## Candidates for a given density from crystals of space group P6_3/mmc

The question is which of 10 crystals of space group P6_3/mmc has a density of 6.7 g/cm³, within 0.2 g/cm³. The density is calculated one candidate at a time with r2SCAN in VASP.

The table below lists the mean atomic mass of each candidate, which is already known.

```
candidate  mean atomic mass (u)
LaInPd2                     117
InPd2                       109
ZrAs                         83
Nb3C2                        61
RbVCl3                       49
Mg3ZnAg2                     59
Mg4ScAlO7                    22
RuPbO3                       71
Ag2CO3                       46
MgVN2                        26
```

The choice of candidates follows a trend seen in earlier results for crystals of space group P6_3/mmc. In these, a higher mean atomic mass usually comes with a higher density. The search begins with LaInPd2, which gives a density of 8.8 g/cm³. The result exceeds the target. So we choose ZrAs, whose mean atomic mass is lower at 83 u. Its result is 6.7 g/cm³. This crystal meets the requirement. The search ends after two runs.